The pressure is sought at which CsLaCl4 (R-3m) has a mean nearest-neighbour distance of 2.887 Å, within 0.005 Å, using calculations with PBEsol in VASP 6.6.1. Runs could be performed at 0, 1.5, 3, 4.5 and 6 GPa and at no other settings.

A first calculation at 0 GPa gives 2.922 Å.

Since pressure usually brings the atoms closer together and the present value is too high, 1.5 GPa is the natural next setting. It yields 2.888 Å.

This falls within the tolerance, which concludes the search.